Search over biaxial strain in the (11-20) plane for a set band gap in AlGa3AsP3 (R3m)

This entry looks for the biaxial strain in the (11-20) plane at which AlGa3AsP3 (R3m) has a band gap of 0.95 eV, within 0.05 eV. The runs use PW91 in SIESTA. Structures were relaxed beforehand with PBEsol. Runs are available only at -4.5, -3, -1.5 and 0 %.

At -4.5 %, the first result is 0.51 eV. The search began at the end of the range. That first value was too low. So the remaining settings all lie on one side. Next comes -1.5 %, which gives 1.33 eV. The next setting comes from a straight line through the last two runs, which gives about -2.9 %. The nearest available choice is -3 %. The run there gives 0.95 eV. This lies close enough to the target of 0.95 eV. The search stops after three runs.